## Finding the pressure that gives ZrCo2Si2 (I4/mmm) the mean nearest-neighbour distance we want

We now use VASP 6.6.1 and PBEsol to find out at what pressure the mean nearest-neighbour distance of ZrCo2Si2 (I4/mmm) comes to 2.289 Å, allowing a tolerance of 0.003 Å. We are limited to a fixed set of settings here, namely 0, 5, 10, 15 and 20 GPa, so no other values can be chosen.

The first run, at 0 GPa, gives 2.350 Å.

At the moment the value is too high. It helps to recall that pressure usually brings the atoms closer together. Following this, we choose 5 GPa, and the result is 2.333 Å.

Fitting a straight line to the last two runs puts the target at about 17.9 GPa. Running at the nearest available setting, 20 GPa, we obtain 2.290 Å.

At 20 GPa the result is 2.290 Å, which meets the target of 2.289 Å. It took three runs.